Target mean nearest-neighbour distance for ScNbO4 (Cmmm) and the strain along [100] under uniaxial stress that gets there

This search looks for the strain along [100] under uniaxial stress giving ScNbO4 (Cmmm) a mean nearest-neighbour distance of 2.022 Å, with a tolerance of 0.001 Å. Each run is an r2SCAN calculation in VASP 6.6.1. The set-up allows -1.6, -0.8, 0, +0.8 and +1.6 % only, so any answer has to come from one of these.

At -1.6 % the calculation returns 2.005 Å.

Current result too low. Physically, stretching a crystal usually moves its atoms apart. That points towards -0.8 %, which returns 2.010 Å.

A straight line through the last two runs reaches the target at about +1.12 %. The nearest setting available is +0.8 %, which gives 2.020 Å.

The change was in the right direction but too small, so +1.6 %, further along, is tried next. It gives 2.026 Å.

Search ends without a match. The target of 2.022 Å falls between the results for +0.8 % and +1.6 %, adjacent settings, and both miss by more than the tolerance. Best available: +0.8 %, giving 2.020 Å. Linear interpolation puts the target at roughly +1.07 %.